The target was a work function of 3.645 eV, within 0.060 eV, and the candidates were 13 films that contain zinc. I calculated them one at a time with PBE in VASP.

Values of mean nearest-neighbour distance for all candidates were available from earlier calculations, as follows:

| candidate | crystal structure | film | mean nearest-neighbour distance (Å) |
|---|---|---|---|
| Zn2TeO(110) | – | 9 Å, O at the surface | 2.1841 |
| ZnFeNiSn(110) | P4mm | 6.4 Å | 2.5444 |
| SrZn2Si2(010) | Imm2 | 4.4 Å | 2.6232 |
| Zr10Zn3Au2(100) | – | 8 Å, Au at the surface | 2.8915 |
| Li2Zn3Cu(111) | – | 11 Å, Cu at the surface | 2.4954 |
| ZnNiO2(001) | – | 8 Å, Zn at the surface | 2.1042 |
| LiZn3(0001) | P6_3/mmc | 8.7 Å | 2.7266 |
| Zn2Cu5Au3(110) | – | 10 Å, Zn at the surface | 2.6431 |
| ZnAl3FeNi3(110) | P4mm | 10.3 Å | 2.4630 |
| Zr2Zn(100) | I4/mmm | 6.6 Å | 2.9176 |
| LaZn(110) | CsCl type | 5.3 Å | 3.0770 |
| Zn2CrTe3(010) | Imm2 | 6.6 Å | 2.6334 |
| Zr10Zn3Cd2(100) | – | 8 Å, Cd at the surface | 2.9523 |

Among films that contain zinc, earlier results showed mean nearest-neighbour distance and work function mostly moving in opposite directions: a larger mean nearest-neighbour distance usually meant a smaller work function. This guided the choice. The search began with LaZn(110), for which I got 2.874 eV. The result was below the target, so the next candidate needed a smaller mean nearest-neighbour distance. I chose Zn2Cu5Au3(110) (2.6431 Å), which gave 4.270 eV. A straight line through the last two results put the target at a mean nearest-neighbour distance of about 2.8374 Å. Of the crystals left, Zr10Zn3Au2(100) came nearest (2.8915 Å), and it gave 3.632 eV. With this crystal inside the tolerance, the search was complete after three runs.